The question here is which of the 11 crystals that contain magnesium comes to a longitudinal speed of sound of 9.37 km/s, to within 0.20 km/s. Calculations are done one candidate at a time, with PET-OMAD-S in UPET.

Values of mean nearest-neighbour distance from earlier calculations are listed for every candidate below.

| candidate | structure | mean nearest-neighbour distance (Å) |
|---|---|---|
| Mg4TiN4 | P-43m | 2.07 |
| MgAgSb | half-Heusler | 2.80 |
| MgGeN2 | R3m | 1.88 |
| MgCd2Te2Se | P3m1 | 2.71 |
| Lu2Mg3Sc | P-3m1 | 3.13 |
| Mg3VN3 | Cmcm | 1.95 |
| CaMg2SbAs | P-3m1 | 2.81 |
| CaMg7Ge4 | P-43m | 2.78 |
| Mg3ZnSi4N8 | P1 | 1.82 |
| MgSe | rock salt | 2.72 |
| MgTe | wurtzite | 2.79 |

Earlier work on crystals that contain magnesium suggests that their mean nearest-neighbour distances and longitudinal speeds of sound mostly move in opposite directions, a larger mean nearest-neighbour distance going with a lower longitudinal speed of sound. That guided the selection here. First candidate: MgCd2Te2Se, 3.37 km/s. The value is below the target, so Mg3ZnSi4N8 is chosen for its smaller mean nearest-neighbour distance of 1.82 Å. Its result is 9.42 km/s. The search ends with this crystal, whose result is within the tolerance.